The mean nearest-neighbour distance of AlGaInSb3 (Cm) should come to 2.7343 Å, give or take 0.0009 Å. We vary the strain along [001] under uniaxial stress and compute the mean nearest-neighbour distance with SevenNet-0 in SevenNet 0.13.0. Calculations exist for -3, -1.5, 0, +1.5 and +3 % and for no other settings.

The first run, at 0 %, gives 2.7249 Å. The value so far is too low. Since stretching a crystal usually moves its atoms apart, the next setting is +3 %. It gives 2.7345 Å. This lies within the tolerance of the target. The search took two runs.